Aim: a crystal among 13 crystals that contain magnesium with an effective electron mass of 0.15 mₑ, within 0.01 mₑ. Method: PBEsol in VASP, one candidate at a time.

Known values of the minimum direct gap, from earlier calculations, for each candidate:

```
candidate,minimum direct gap (eV)
Mg3BeO4 (P3m1),3.92
Mg3ZnSe4 (Cmmm),0.64
Mg3Zn2HgO6 (Cm),0.77
NaMgF3 (Pnma),6.87
Mg5SeS4 (I-4m2),2.93
MgSiAsP (I2_12_12_1),1.08
MgCd4S5 (I-4m2),1.35
MgCdCu4Si2Se8 (Pm),0.59
MgCdGePbO6 (R3),0.66
Mg2AsCl (P3m1),1.17
SrMgGe (half-Heusler),0.88
MgZn4O5 (Cm),1.03
Mg2Cd4SeS5 (P3m1),0.93
```

Earlier results for crystals that contain magnesium show that those with a larger minimum direct gap mostly have a larger effective electron mass. I use this to guide the choice of the next candidate. I start with Mg2AsCl. Its effective electron mass comes out as 0.19 mₑ. Since the result exceeds the target, I choose MgCdCu4Si2Se8, with a smaller minimum direct gap of 0.59 eV. It yields 0.09 mₑ. I estimate with a straight line through the last two results that the target lies at a minimum direct gap of about 0.94 eV. The nearest remaining candidate, Mg2Cd4SeS5 (0.93 eV), gives 0.15 mₑ. That matches the target of 0.15 mₑ within the tolerance, and I stop after three runs.